# Search for a target bulk modulus among crystals that contain gallium

Which of 10 crystals that contain gallium has a bulk modulus of 74.4 GPa, within 6.0 GPa? The bulk modulus is calculated for one candidate at a time with PET-OMAD-S in UPET 0.3.1.

Earlier calculations give the following formation energies for the candidates.

| candidate | formation energy (eV/atom) |
|---|---|
| Al3Ga3Sb2As4 (P3m1) | -0.26 |
| Ti3Ga (P6_3/mmc) | -0.35 |
| Sc3AlGaN5 (Cm) | -1.51 |
| YScGaAu (P-43m) | -0.72 |
| AlGaSbP (I-4m2) | -0.24 |
| AlGaBiAs (I2_12_12_1) | -0.11 |
| ScGaInN3 (P2_1/m) | -0.66 |
| SrTiGa2Pt2 (Imm2) | -0.65 |
| AlGaS3 (R3c) | -0.83 |
| Ga5InAs2P4 (P1) | -0.33 |

In earlier results for crystals that contain gallium, those with a higher formation energy mostly showed a lower bulk modulus. Candidates are chosen with this in mind.

SrTiGa2Pt2 is taken first and gives 95.1 GPa. Too high, so the search turns to a higher formation energy, choosing Ti3Ga (-0.35 eV/atom), which gives 128.7 GPa. The result for Ti3Ga moved away from the target, against the rule of thumb, so formation energy is not the only factor. To lower the result, AlGaBiAs, with a higher formation energy of -0.11 eV/atom, is calculated next: 51.1 GPa. From the last two results, a linear estimate gives a formation energy of about -0.18 eV/atom. The closest candidate left is AlGaSbP (-0.24 eV/atom), which gives 63.0 GPa. A straight line through the last two results puts the target at a formation energy of about -0.36 eV/atom. Of those left, Ga5InAs2P4 comes nearest (-0.33 eV/atom) and gives 70.2 GPa. This meets the target of 74.4 GPa within the tolerance, so the crystal is the one looked for.